Crystals of space group P4/mmm that contain ruthenium with a prescribed density of states near the Fermi level

Which of the 11 crystals of space group P4/mmm that contain ruthenium has a density of states near the Fermi level of 0.98 states/eV per atom, within 0.04 states/eV per atom, is found by calculating candidates in turn with LDA in GPAW.

The table below gives the known mean atomic mass of each candidate.

| candidate | mean atomic mass (u) |
|---|---|
| Ba2TaRuO6 | 65.3 |
| PtRu | 148.1 |
| CoRuSi2 | 54.0 |
| La2AlRuSe6 | 88.0 |
| TaNbRu6 | 110.0 |
| TaCo2Ru | 100.0 |
| PtRu7 | 112.8 |
| RuMo | 98.5 |
| NbAlRu2 | 80.5 |
| La2AlRuO6 | 50.2 |
| Ti2CuRu | 65.1 |

Earlier results for crystals of space group P4/mmm that contain ruthenium show that those with a higher mean atomic mass mostly have a higher density of states near the Fermi level. This guides the choice of the next candidate.

We start with NbAlRu2. The result is 0.31 states/eV per atom.

The value is below the target. The next candidate, PtRu7, has a higher mean atomic mass of 112.8 u and yields 1.71 states/eV per atom.

Fitting a straight line to the last two results gives a mean atomic mass of roughly 96.0 u. Of those left, RuMo (98.5 u) is nearest, and its value is 1.00 states/eV per atom.

This crystal meets the target 0.98 states/eV per atom within the tolerance, so it is the one sought. The search ends after three runs.